### Screening of crystals that contain aluminium for maximum zone-centre phonon frequency without LO shift

Which of 13 crystals that contain aluminium has a maximum zone-centre phonon frequency without LO shift of 158 cm⁻¹, within 20 cm⁻¹? To answer this, the maximum zone-centre phonon frequency without LO shift is calculated for one candidate at a time with SevenNet-l3i5 in SevenNet.

Each candidate's mean nearest-neighbour distance, from earlier calculations, appears in the table below.

```
candidate          structure  mean nearest-neighbour distance (Å)
Al2PbB2O7                R32                                1.562
BaNb2Al2Pb3O12          I4mm                                2.122
Ba3NbAlO7               I4mm                                2.161
AlInCu2Te4               I-4                                2.639
Ti4AlW2Sn               R-3m                                2.705
Al4CdCuO8              F-43m                                1.954
AlIn2B2P5                 Cm                                2.114
AlGa5PN5                  Cm                                1.982
AlInAu          half-Heusler                                2.770
LaAl2B                P6_222                                2.426
AlGaIn3As5                Cm                                2.546
NbAlPb2O6               Pmm2                                2.046
AlFe2Co4Si            P4/nmm                                2.434
```

Among crystals that contain aluminium, a larger mean nearest-neighbour distance has mostly gone with a lower maximum zone-centre phonon frequency without LO shift in earlier results. The choice of candidate follows this. Calculation begins with Al4CdCuO8, which gives 784 cm⁻¹. Since the result exceeds the target, the next candidate is Ti4AlW2Sn, with a larger mean nearest-neighbour distance of 2.705 Å. Its result is 333 cm⁻¹. The value is above the target. Moving to a larger mean nearest-neighbour distance, the search turns to AlInAu (2.770 Å), which gives 148 cm⁻¹. That crystal meets the target of 158 cm⁻¹, and the search stops here.